# Search over biaxial strain in the (001) plane for a specified band gap of Zr2HfTiO8 (I-4)

The aim is to establish, by SCAN calculations in VASP 6.6.1, the biaxial strain in the (001) plane at which the band gap of Zr2HfTiO8 (I-4) equals 3.72 eV to within 0.02 eV. The crystal structures were relaxed beforehand with r2SCAN. The settings that can be calculated are 0, +1, +2 and +3 %. Values in between cannot be run.

Starting at 0 %, the value obtained is 3.83 eV. Because the first setting was at the edge of the range and its value was too high, the remaining settings all lie in one direction. +2 % follows and returns 3.69 eV. The results at 0 % and +2 % straddle the target. A run at +1 %, in between, gives 3.77 eV. No available setting is acceptable. The results for +1 % and +2 %, adjacent in the range, lie either side of the target of 3.72 eV but both outside tolerance. +2 % gives the nearer value, 3.69 eV, and linear interpolation suggests about +1.6 %.